The task is to find the strain along [0001] under uniaxial stress at which Li2MnF6 (P-31c) has a volume per atom of 11.21 Å³, within 0.02 Å³, using MACE-MPA-0 calculations in MACE 0.3.16. The calculations can only be run at a fixed set of settings: 0, +1.5, +3 and +4.5 %.

Starting at +4.5 %, the calculation gives 11.46 Å³.

It is well established that stretching a crystal usually gives it more volume. Given that the current value is too high, +3 % is the natural next choice, and it yields 11.33 Å³.

A straight line through the last two runs reaches the target at about +1.6 %. The nearest available setting is +1.5 %, which gives 11.20 Å³.

That is within the tolerance, so the search ends after three runs.